**Which strain along [010] under uniaxial stress gives Ni3Pt (Pmmm) the density we want**

I ran PET-OMat-S in UPET 0.3.1 to find the strain along [010] under uniaxial stress at which Ni3Pt (Pmmm) reaches a density of 12.64 g/cm³. The tolerance was 0.01 g/cm³. The settings available to me are 0, +0.8, +1.6 and +2.4 %, and nothing in between.

At 0 %, the first result is 12.70 g/cm³.

Right now the value is too high. Since stretching a crystal usually lowers its density, I moved to +1.6 %. The value there is 12.64 g/cm³. This one is within the tolerance. The search is finished.